## Setting the strain normal to the plane of Mo2Se3S (P-3m1) by varying the biaxial strain in the (0001) plane

At which biaxial strain in the (0001) plane does the strain normal to the plane of Mo2Se3S (P-3m1) come to 0.576 %, within 0.060 %? This is determined with PBE+D3(BJ) in VASP 6.6.1. No settings other than -1.5, -0.75, +0.75 and +1.5 % were considered in the runs.

At +0.75 %, the first run yields -0.287 %. It is known that a crystal that is stretched in a plane usually gets thinner across it. As the current value is too low, -1.5 % is run next and gives 0.608 %. With 0.608 % at -1.5 %, the target is reached, and the search is completed after two runs.